### Finding the biaxial strain in the (0001) plane at which PtSiSnC (P3m1) reaches a target volume per atom

This section seeks the biaxial strain in the (0001) plane that brings the volume per atom of PtSiSnC (P3m1) to 16.6 Å³, within 0.1 Å³. The calculations are done with rev-vdW-DF2 in VASP. Only the settings -0.75, 0, +0.75 and +1.5 % were available for the runs.

A first run is made at 0 % and gives 16.3 Å³.
It is known that stretching a crystal usually gives it more volume. With the present value too low, the next run therefore uses +0.75 %, which yields 16.4 Å³.
Still short of the target after a step in the right direction, the search goes on to +1.5 %. The result is 16.6 Å³.
This is within the tolerance, so the search ends here.